We want the share of Zn replaced by Mg at which the effective electron mass of Zn3Be2O5 (Imm2) comes to 0.394 mₑ, give or take 0.001 mₑ, and we are finding it with PBEsol in VASP. For now, the set of settings we can run is limited to 0, 33.3, 66.7 and 100 %.

The first run, at 0 %, gives 0.308 mₑ. A value that is too low from the very end of the range narrows things down to one side. Our next run therefore used 66.7 %, and it returned 0.392 mₑ. We are heading the right way and need to go further, so the next run is at 100 %. It comes out at 0.394 mₑ. We are now within the tolerance of the target, so no further runs are needed. In total the search took three runs.